# Search over pressure for a chosen lattice parameter a in CoNi2RuSi8 (R-3m)

Runs with PET-MAD-S 1.6 in UPET are used to find the pressure at which CoNi2RuSi8 (R-3m) has a lattice parameter a of 3.77 Å, to within 0.01 Å. Calculations are available only at the following settings: 0, 3, 6, 9 and 12 GPa.

The first setting tried is 0 GPa, and the value there is 3.81 Å. Because pressure usually shortens the lattice parameters, a value that is too high points the search towards 3 GPa, where the result is 3.79 Å. The last two runs, joined by a straight line, point to about 6.0 GPa. The nearest setting that can be used is 6 GPa, giving 3.77 Å. This value is acceptable, being within the tolerance, and the search concludes with three runs in all.